This search covers 10 zinc-doped crystals and looks for a maximum gap near the Fermi level of 2.2 eV within 0.1 eV, using r2SCAN+rVV10 as implemented in the unnamed plane-wave code for one candidate after another.

From earlier calculations we already know the distance to the site's neighbours of every candidate. Here they are:

| candidate | crystal structure | defect | mean distance to neighbours (Å) |
|---|---|---|---|
| Mg2AlAgTe4 | I-42m | Zn-doped, cell of 40 atoms | 2.6319 |
| GeSe | Pnma | Zn-doped, cell of 32 atoms | 2.3738 |
| MgAg2SnTe4 | I-42m | Zn-doped, cell of 40 atoms | 2.6727 |
| AlIn3P4 | P-42m | Zn-doped, −2.4% biaxial strain in the (001) plane, cell of 32 atoms | 2.3650 |
| CdGeP2 | I-42d | Zn-doped, cell of 32 atoms | 2.3434 |
| GaAlAs2 | Cm | Zn-doped, cell of 36 atoms | 2.4344 |
| LiO | P6_3/mmc | Zn-doped, cell of 72 atoms | 2.0906 |
| HgCN2 | P2_1/c | Zn-doped, cell of 32 atoms | 1.9819 |
| MgGa2O4 | Imma | Zn-doped, cell of 56 atoms | 1.9470 |
| Al6Ge5 | R-3c | Zn-doped, cell of 44 atoms | 2.5890 |

Earlier results for zinc-doped crystals show that those with a larger distance to the site's neighbours mostly have a smaller maximum gap near the Fermi level. We use this to guide the choice among the candidates. First up is Zn-doped MgGa2O4, with a result of 3.3 eV. The result is above the target. We move to a larger distance to the site's neighbours and pick Zn-doped CdGeP2 (2.3434 Å), which gives 1.3 eV. Fitting a straight line to the last two results gives an estimated distance to the site's neighbours of 2.1650 Å. Zn-doped LiO, at 2.0906 Å, is the best match left. It yields 1.7 eV. That is too low, so next we take a crystal with a smaller distance to the site's neighbours: Zn-doped HgCN2, whose distance to the site's neighbours is 1.9819 Å. It gives 2.2 eV. That is close enough to 2.2 eV, and this crystal is the one we were after.